### Crystals that contain aluminium with a prescribed electronic permittivity

The question is which of 8 crystals that contain aluminium has an electronic permittivity of 6.37, within 0.10. The electronic permittivity is calculated with PBE+D3(BJ) in the unnamed code, one candidate at a time.

For each candidate the band gap is known from earlier calculations and appears in the following table.

<table>
<tr><th>candidate</th><th>structure</th><th>band gap (eV)</th></tr>
<tr><td>AlB3P2N2</td><td>Imm2</td><td>1.0</td></tr>
<tr><td>AlCuSe2</td><td>R-3m</td><td>1.0</td></tr>
<tr><td>Al2GaBN4</td><td>P-6m2</td><td>1.8</td></tr>
<tr><td>GaAlN2</td><td>P4/mmm</td><td>1.1</td></tr>
<tr><td>LiAlS2</td><td>P-4m2</td><td>2.5</td></tr>
<tr><td>AlBr3</td><td>C2/m</td><td>3.6</td></tr>
<tr><td>Al2SeS</td><td>P-6m2</td><td>1.2</td></tr>
<tr><td>Al2Ga2Se3S</td><td>P3m1</td><td>1.1</td></tr>
</table>

Among crystals that contain aluminium, a larger band gap has mostly come with a lower electronic permittivity in earlier results, which guides the selection. The calculation for Al2GaBN4, taken first, yields 5.39. This result is too low, so a crystal with a smaller band gap is taken next: GaAlN2, with a band gap of 1.1 eV. It gives 6.50. A linear estimate from the last two results places the target near a band gap of 1.2 eV. The closest remaining candidate is Al2SeS (1.2 eV), which gives 6.35. This is the crystal in question, and no further candidates need be examined.